For MgZn3O4 (Amm2), we search for the strain along [010] under uniaxial stress that brings the volume per atom to 12.15 Å³, allowing a deviation of 0.01 Å³. All runs use rigid-ion Morse in LAMMPS. Only the following settings are available for runs: -3, -2, -1 and 0 %.

The run at 0 % comes first and gives 12.26 Å³. Our current result is too high. We know that stretching a crystal usually gives it more volume, and this tells us to move to −2 %. There the value is 12.15 Å³. The result at −2 %, 12.15 Å³, is close enough to 12.15 Å³, and we stop after two runs.